Dependence of the pressure of Ta (bcc) on isotropic strain

At which isotropic strain does Ta (bcc) attain a pressure of 41 GPa, to within 3 GPa? This was determined from PBEsol calculations performed with the unnamed code. Calculations are available only at the following settings: -5.09, -1.83, +2.04, +2.91 and +3.24 %.

An initial calculation at +2.91 % yields -15 GPa. Because compressing the lattice raises the pressure, a value that is too low indicates on which side the target lies. The next run was therefore made at +2.04 % and yielded -11 GPa.

The direction was correct but the step too small, and a further run at -1.83 % yields 13 GPa. From a linear estimate based on the last two runs, the target should be reached near -6.34 %. The run at -5.09 %, the nearest available setting, gives 43 GPa. The result is within the tolerance, so no further runs were required.